## Band gap across crystals that contain fluorine

Among 11 crystals that contain fluorine, I searched for one with a band gap of 1.774 eV, within 0.100 eV. The calculations used PBE+D3(BJ) in VASP 6.6.1, one candidate per run.

For all candidates, the mean atomic mass is known beforehand:

```
candidate,structure,mean atomic mass (u)
BaSnF4,P4/nmm,55.34
GaH4NF4,I4/mcm,16.38
Sb2AsPF,C2/m,73.68
GePbF8,C2/m,43.18
Li2TiWF12,R-3m,29.60
AgSiF6,P-1,31.24
InAgNF,P3m1,63.92
CsTlF3,cubic perovskite,78.86
ZnSnF6,Pm,37.26
CdHgH3F,Amm2,55.84
BiF5,I4/m,50.66
```

Among crystals that contain fluorine, a higher mean atomic mass mostly goes with a smaller band gap. That is what earlier results show. It guided my choice here.

The first candidate is InAgNF. Its band gap comes out as 0.000 eV.

The value is too low. Next came GePbF8, with a lower mean atomic mass of 43.18 u. That gives 1.796 eV.

This is the one. The search among the crystals stops here.